We want to find the biaxial strain in its plane at which HgPbSe2 (single layer) has a film height of 5.05 Å, give or take 0.01 Å. The runs use PET-MAD-S 1.6 in UPET. The settings available for a run are -1.5, -0.75, 0, +0.75 and +1.5 %, and nothing in between.

To begin, we calculate at 0 %. The result is 5.10 Å. We are above the target, but one run does not give us a slope. At +1.5 %, the next run gives 4.99 Å. From the last two runs, a linear estimate lands at about +0.68 %. The closest setting we have is +0.75 %. There the value is 5.05 Å. Since the value is within the tolerance, the workflow stops at this point.